## Which of the crystals of three elements comes closest to a target minimum direct gap?

We look for a crystal with a minimum direct gap of 5.084 eV, give or take 0.100 eV, among 11 crystals of three elements. The calculations use LAK in VASP and are done for one candidate at a time. A relaxation with r2SCAN+D3(BJ) preceded these calculations and provided the crystal structures. To guide the search, we use the mean atomic mass of each candidate, which is already available:

| candidate | mean atomic mass (u) |
|---|---|
| MoSeS (R3m) | 69.0 |
| Ge3Bi2O9 (P6_3/m) | 55.7 |
| SrPbCl4 (P4/nmm) | 72.8 |
| CaPbF4 (P4/nmm) | 53.9 |
| ZrSn3Se8 (P-3m1) | 89.9 |
| GaInS3 (Cmc2_1) | 56.1 |
| MgZnCl4 (P-4m2) | 38.6 |
| MgSn5O6 (P4mm) | 59.5 |
| W2SeS3 (Imm2) | 90.5 |
| BiIO (P4/nmm) | 117.3 |
| ZnSn3O4 (Pmm2) | 60.7 |

Among crystals of three elements, a higher mean atomic mass mostly goes with a smaller minimum direct gap, according to earlier results. This helps us choose the next candidate.

We start with MgSn5O6. The calculation gives 1.721 eV. The value falls short, which points to a crystal with a lower mean atomic mass. For MgZnCl4 (mean atomic mass 38.6 u) the calculation yields 5.038 eV. We have found the crystal we were looking for, which ends the search.